Among 14 films that contain barium, I want the one whose surface energy comes to 0.31 J/m² within 0.04 J/m². The surface energy is calculated with PET-MAD-S 1.6+D3(BJ) in UPET, candidate by candidate.

From earlier calculations I already have the mean nearest-neighbour distance of each candidate:

```
candidate        crystal structure    film  mean nearest-neighbour distance (Å)
BaCaF4(11-20)                 R-3m   8.3 Å                                2.347
Ba2CaMoO6(110)               Fm-3m   9.0 Å                                2.112
BaTiS4(001)                   C2/c  11.1 Å                                2.313
BaMgC2O6(11-20)               R-3m   7.6 Å                                1.491
BaGa2As2(010)               P2_1/c  10.1 Å                                2.567
BaAl2Te4(100)                 I422   8.5 Å                                2.754
Ba2S3(110)                  I4_1md   4.3 Å                                2.619
Ba2LaNbO6(010)                C2/m   6.1 Å                                2.126
Ba2MgSO6(110)                Fm-3m  11.0 Å                                1.934
BaSrSi4(110)                C222_1  20.0 Å                                2.663
BaSrCl2F2(110)                Imma   4.3 Å                                2.589
BaO2(110)                   I4/mmm   8.0 Å                                1.874
BaZnPF(100)                 P4/nmm   8.3 Å                                2.453
BaSrBi(100)                   Imm2   7.7 Å                                3.483
```

In earlier results for films that contain barium, mean nearest-neighbour distances and surface energies mostly move in opposite directions, a larger mean nearest-neighbour distance with a lower surface energy. That guides which candidate I try.

1. I begin with BaSrCl2F2(110) and get 0.45 J/m².
2. Too high. I switch to a larger mean nearest-neighbour distance, choosing BaAl2Te4(100) at 2.754 Å: 0.29 J/m².

This is the crystal I was looking for, and the search ends after two runs.